For SrCaPCl (P4/mmm) I look for the thickness of a film with (110) faces that brings the band gap to 1.53 eV within 0.03 eV. The runs are rSCAN calculations done in VASP. Before these calculations I relaxed the crystal structures with a different method, r2SCAN. I can only run calculations at the following settings: 6.1, 9.1, 12.1 and 15.2 Å.

Beginning with 15.2 Å, I get 0.92 eV. The first run used a setting at one end of the available range, and its result was too low. Only the settings on one side of it are left, so I run 9.1 Å next. It gives 1.15 eV.

That moved toward the target without reaching it. I continue in the same direction to 6.1 Å and get 1.51 eV. The result falls inside the tolerance, and I stop the search at this point.